**Finding the strain along [110] under uniaxial stress that gives BaHg2As2 (I4/mmm) a chosen volume per atom**

For BaHg2As2 (I4/mmm), which strain along [110] under uniaxial stress gives a volume per atom of 25.08 Å³, within 0.02 Å³? We answer this with calculations in SIESTA, using WC. Calculations can be run only at the following settings: -2.4, -1.2, 0, +1.2 and +2.4 %.

Starting at 0 %, we obtain 24.99 Å³.
As things stand the result is too low. We know that stretching a crystal usually gives it more volume, and this points towards +2.4 %. That setting gives 25.21 Å³.
A straight line through the last two runs reaches the target at about +1.0 %. The nearest available setting is +1.2 %, which gives 25.09 Å³.
This is within the tolerance of the target, and the search is complete.

All of the runs set out above are collected in the following table, in the order in which they were made.

| strain (%) | volume per atom (Å³) |
|---|---|
| 0 | 24.99 |
| 2.4 | 25.21 |
| 1.2 | 25.09 |